# NbVW2S8 (Pmm2): adjusting the biaxial strain in the (010) plane to obtain a set in-plane stress

Using PBE+D3(BJ) in the unnamed code, we searched for the biaxial strain in the (010) plane at which the in-plane stress of NbVW2S8 (Pmm2) came to 2.09 GPa, within 0.40 GPa. Calculations could be done only for the settings -1.6, -0.8, +0.8 and +1.6 %, and no values between or beyond these were available.

At +1.6 %, the first calculation gave 4.01 GPa. At this point the value was too high. From physics, more stretching needs more tensile stress. Following this, +0.8 % was run next and gave 2.07 GPa. This met the target of 2.09 GPa within the tolerance, so the search was complete.